The density of AlGa4As4P (R3m) as a function of biaxial strain in the (0001) plane

Using PBEsol in VASP, I searched for the biaxial strain in the (0001) plane that brings the density of AlGa4As4P (R3m) to 4.92 g/cm³, within 0.01 g/cm³. The available settings are -2, -1, 0, +1 and +2 %. No runs are possible between or beyond these values.

My first run was at +1 %. It gave 4.69 g/cm³. The current value is too low. Stretching a crystal usually lowers its density, so I chose -1 % as the next setting. It gave 4.84 g/cm³. Drawing a straight line through the last two results, I expected the target near -2.1 %. The closest setting I could use was -2 %, which gave 4.91 g/cm³. Since this lies within the tolerance, no further runs were needed. The search took three runs in total.